Sought: the strain along [001] under uniaxial stress that gives ZrNb5CN5 (P4mm) a uniaxial stress of 4.640 GPa ± 0.300 GPa. Method: PBEsol. Program: VASP 6.6.1. Calculations are available only at -1.6, -0.8, +0.8 and +1.6 %.

The search begins at +0.8 % with a result of 3.992 GPa. The result is too low. The next setting, +1.6 %, was taken on the side indicated by the fact that more stretching needs more tensile stress. It gave 4.783 GPa. This satisfies the tolerance for the target value 4.640 GPa, and the search ends after two runs.